**Searching among crystals of space group P3m1 that contain sulfur for a chosen maximum zone-centre phonon frequency without LO shift**

Suppose we need a crystal with a maximum zone-centre phonon frequency without LO shift of 705.46 cm⁻¹, within 10.00 cm⁻¹, from a set of 11 crystals of space group P3m1 that contain sulfur. Calculations with PET-OMat-S in UPET are done for one candidate after another. Earlier calculations provide the bulk modulus of each candidate, and we list these values here.

```
candidate,bulk modulus (GPa)
Zn4TeSe2S,53
Mn2Cd4Se3S3,49
Zn2CdTeS2,50
Mg6Cd2Se3S5,50
Al2CS,90
Cd6TeSeS4,47
Zn4TeS3,58
Zn3Cd5SeS7,55
Mn2CdHgS4,56
Mg2Hg2SeS3,50
BeHgS2,63
```

For crystals of space group P3m1 that contain sulfur, a higher bulk modulus mostly goes with a higher maximum zone-centre phonon frequency without LO shift, as earlier results show. We use this to choose among the candidates. A first calculation for Mn2Cd4Se3S3 yields a maximum zone-centre phonon frequency without LO shift of 298.59 cm⁻¹. That falls short, so a crystal with a higher bulk modulus is next. For Al2CS, with a bulk modulus of 90 GPa, we find 706.03 cm⁻¹. This is the crystal that was sought, so the search ends here.